A worked example: screening crystals of space group P4/mmm by maximum atomic spin moment

We have 15 crystals of space group P4/mmm, and we want to find one with a maximum atomic spin moment of 2.8 μB, within 0.1 μB. The maximum atomic spin moment is calculated with PBE in the unnamed code, one candidate at a time.

Before we begin, it helps to look at the density of states at the Fermi level of each candidate. The values come from earlier calculations and are shown below.

| candidate | DOS at the Fermi level (states/eV per atom) |
|---|---|
| La2AlRuO6 | 0.3 |
| CrWO6 | 0.4 |
| FeCoPt2 | 0.8 |
| Mn6GaAuC2 | 0.6 |
| FeCoPd2 | 0.8 |
| Fe5Co2Pt3 | 0.8 |
| KYCr2O6 | 0.4 |
| Sr2ZrRuO6 | 0.3 |
| CsYCr2O6 | 0.3 |
| FeCoNi2 | 0.8 |
| Ba2HfMnO6 | 0.1 |
| Mn6AlAuC2 | 0.7 |
| Ti2GaCuO6 | 0.6 |
| Ba2ZrMnO6 | 0.1 |
| Ba2TiMnO6 | 0.1 |

Earlier calculations on crystals of space group P4/mmm show a trend that guides our choice: crystals of this kind with a higher density of states at the Fermi level mostly have a larger maximum atomic spin moment.

To begin, we calculate FeCoPd2 and obtain a maximum atomic spin moment of 3.1 μB. The result is above the target. Moving to a lower density of states at the Fermi level leads to Mn6AlAuC2, whose density of states at the Fermi level is 0.7 states/eV per atom. The calculation gives 2.8 μB. This lies close enough to 2.8 μB, so the search ends with this crystal after two runs.